The aim is to find the pressure at which the mean nearest-neighbour distance of MgGeAs2 (I-42d) reaches 2.48 Å, to within 0.01 Å. This is answered with PET-OMat-S+D3(BJ) calculations in UPET. It should be borne in mind that the workflow permits runs at 0, 1.5, 3 and 4.5 GPa alone.

Starting at 4.5 GPa yields 2.43 Å. The value so far is too low. Since pressure usually brings the atoms closer together, the next setting lies on the side this indicates, and 1.5 GPa gives 2.46 Å. A straight line through the last two runs reaches the target at about −0.5 GPa. The nearest available setting is 0 GPa, which gives 2.48 Å. This falls within tolerance, so the search is complete after three runs.